Finding the biaxial strain in the (0001) plane that gives Si4Ge (R3m) a set strain normal to the plane

At which biaxial strain in the (0001) plane would the strain normal to the plane of Si4Ge (R3m) come to 0.56 %, within 0.08 %? We answered this with Tersoff runs in LAMMPS. Runs were possible only at -1.5, -0.75, +0.75 and +1.5 %.

The search began at −1.5 %, with a result of 0.80 %. So far the value had been too high. As a crystal that is stretched in a plane usually gets thinner across it, the search continued at +0.75 %, where the result was −0.37 %. Following a straight line through the previous two runs to about −1.04 %, we ran at the nearest setting, −0.75 %, and obtained 0.39 %. The search ended without a match. −1.5 % and −0.75 % were adjacent settings whose results bracketed 0.56 %, yet both fell outside the tolerance. −0.75 % came closest with 0.39 %. Linear interpolation put the target at roughly −1.06 %.